Effective electron mass across crystals of three elements: progress toward a match

We have been working through 11 crystals of three elements to find one with an effective electron mass of 0.60 mₑ, within 0.01 mₑ, by calculating the effective electron mass of each candidate in turn with PBEsol+D3(BJ)-ATM in the unnamed plane-wave code. As a starting point, the band gap of each candidate, obtained in earlier calculations, is given in the table below.

```
candidate         structure  band gap (eV)
YAlO3                I4/mcm          3.627
ZrTiO4                I-4m2          2.256
Al2AsP                 P3m1          1.478
YAlO3      cubic perovskite          2.830
CaMg2Sb2              P-3m1          0.620
GaInS2                P-6m2          1.062
ZrGeO4                I-4m2          3.153
CaMg2Bi2              P-3m1          0.588
GeSiC2                P-6m2          1.205
BaTiO3                 Amm2          2.039
Al3AsP2                P3m1          1.179
```

Within crystals of three elements, earlier results show the band gap and the effective electron mass rising together for the most part, with a larger band gap mostly meaning a larger effective electron mass, and this informed the order of the search.

For YAlO3 (cubic perovskite), the first candidate, the effective electron mass turned out to be 0.44 mₑ.

That was lower than wanted, so the search continued with YAlO3 (I4/mcm), which has a larger band gap at 3.627 eV. Its result was 0.62 mₑ.

The result was too high. We therefore chose a candidate with a smaller band gap, ZrGeO4 with 3.153 eV, and obtained 0.60 mₑ.

The search therefore stopped with this crystal as the one being looked for.